Finding the biaxial strain in the (111) plane at which ZnS (zinc blende) reaches a target mean nearest-neighbour distance

Here is how I found the biaxial strain in the (111) plane at which ZnS (zinc blende) has a mean nearest-neighbour distance of 2.3608 Å, to within 0.0004 Å. All runs were done with PET-OMat-S in UPET. Runs are possible only at -0.5, 0, +0.5 and +1 %, so that is the set of settings to choose from.

The first setting was 0 %, with a result of 2.3587 Å. Since the value was too low and stretching a crystal usually moves its atoms apart, the sensible next step was +0.5 %. It gave 2.3595 Å. A linear estimate from the last two runs gives roughly +1.31 %, and since +1 % is the nearest available setting, I ran that and obtained 2.3607 Å. Since this lies within the tolerance, the search was complete after three runs.